Calculations with PBEsol in VASP 6.6.1 are used to find at which pressure the minimum direct gap of Li2CN2 (I4/mmm) comes to 3.70 eV, within 0.01 eV. Calculations can be done at 0, 3, 6 and 9 GPa only.

We start at 0 GPa. The result is 3.63 eV.
The starting setting was at the edge of the range, and its value is too low. So the search can only move one way. Next is 3 GPa, with a result of 3.69 eV.
The target is met within the tolerance, and the search is complete.